# Locating a target minimum direct gap for CrSi2 (P6_422) by scanning the strain along [0001] under uniaxial stress

The target is a minimum direct gap of 0.553 eV (within 0.004 eV) for CrSi2 (P6_422). Calculations with PBE in VASP 6.6.1 locate the required strain along [0001] under uniaxial stress. We considered exclusively the values -1.2, 0, +1.2 and +2.4 %.

A first calculation at -1.2 % returns 0.497 eV.

Here the first setting, taken from one end of the range, gave too low a result. Consequently, the search moves to +1.2 %, which gives 0.552 eV. Reaching 0.552 eV at +1.2 %, the calculation meets the target.